An electron affinity of 4.01 eV, within 0.04 eV, is the target for a search among 16 films that contain antimony. The calculations use HSE06 in VASP 6.6.1, one candidate after another. Before these calculations, the structures had been relaxed with PBEsol.

The following table lists the band gap for every candidate, taken from earlier calculations.

| candidate | crystal structure | film | band gap (eV) |
|---|---|---|---|
| ScPdSb(110) | half-Heusler | 4.4 Å | 0.874 |
| Sb2O3(001) | Pccn | 10.8 Å | 2.892 |
| AlInSbP(11-20) | P3m1 | 8.5 Å | 2.006 |
| AlGaSbP(11-20) | P3m1 | 8.2 Å | 1.842 |
| Cd2Si2SbP3(11-20) | – | 8 Å, Sb at the surface | 0.956 |
| Al4SbAs2P(010) | Cm | 10.2 Å | 1.282 |
| Ge2BiSbTe5(010) | Cm | 6.1 Å | 0.893 |
| Sb4Te3Se3(010) | C2/m | 8.3 Å | 1.351 |
| Al2SbP(11-20) | R3m | 4.1 Å | 2.548 |
| Sb4Te5Se(010) | C2/m | 4.2 Å | 1.815 |
| GaInSb2(11-20) | P3m1 | 4.4 Å | 1.895 |
| Ga2SbP(110) | – | 9 Å, P at the surface | 1.076 |
| Al4BSb5(100) | Imm2 | 8.4 Å | 1.051 |
| AlSb(110) | – | 13 Å, Sb at the surface | 1.233 |
| Sb2Te2Se(010) | C2/m | 8.4 Å | 0.821 |
| Al2SbAs(110) | – | 8 Å, Sb at the surface | 1.153 |

The search is guided by a trend seen in earlier results for films that contain antimony: where the band gap is larger, the electron affinity is mostly smaller.

The search starts with Sb4Te3Se3(010), which gives 3.89 eV. The result is too low. A crystal with a smaller band gap follows, AlSb(110) at 1.233 eV, and gives 4.02 eV. The result lies within the tolerance, so this crystal is the one sought. The search took two runs.